The density of SiGeSn2O8 (Immm) depends on the biaxial strain in the (001) plane. We seek the setting that gives 5.84 g/cm³, within 0.02 g/cm³, using calculations with MACE-MPA-0 in MACE 0.3.16. Only the settings 0, +1, +2 and +3 % may be used for runs. Intermediate values are not accessible.

At +1 %, the initial run gives 5.95 g/cm³. We know from physics that stretching a crystal usually lowers its density. With the present value too high, the appropriate next setting is +3 %, and the calculation there gives 5.75 g/cm³. From a linear estimate based on the last two runs, the target should be reached at about +2.1 %. The run at +2 %, the nearest possible setting, gives 5.85 g/cm³. The result therefore meets the target within the tolerance. In total, three runs were needed.